We want to find, among 9 crystals that contain platinum, one with a degree of spin polarisation near the Fermi level of 40.4 %, give or take 2.0 %. I calculate the degree of spin polarisation near the Fermi level with PBEsol in SIESTA 5.4.2 for one candidate after the other. The structures used here come from an earlier relaxation with LDA, not with the method used for these values. For every candidate the mean atomic mass is already available, as shown in the following table.

```
candidate,structure,mean atomic mass (u)
CrFeNi4Pt2,Pmmm,91.6
FeCoNi4Pt2,Pmmm,92.5
CoNi4Pt2Ru,Pmmm,98.1
NiPt,R-3m,126.9
MnFeNi4Pt2,Pmmm,92.0
FeNi4PdPt2,Pmmm,98.4
CoNi4PdPt2,Pmmm,98.8
Co5Pd2Pt,P3m1,87.8
CoPt,R-3m,127.0
```

For crystals that contain platinum, earlier results suggest that the mean atomic mass and the degree of spin polarisation near the Fermi level mostly rise together: a higher mean atomic mass tends to mean a higher degree of spin polarisation near the Fermi level. I chose the candidates with this in mind.

The first candidate was CoNi4Pt2Ru, with a degree of spin polarisation near the Fermi level of 30.1 %. Too low, so the search moved to a higher mean atomic mass. The next candidate, CoNi4PdPt2 with 98.8 u, gave 58.4 %. That is too high, so the next candidate has a lower mean atomic mass: FeNi4PdPt2, with 98.4 u. It gave 45.1 %. To answer your question: we did not find a match. The rule guiding the search, together with what we have computed, puts the mean atomic mass of the wanted crystal somewhere from 98.1 u to 98.4 u. None of the candidates we have not yet tried lies in that window. The nearest result was that of FeNi4PdPt2, with 45.1 %.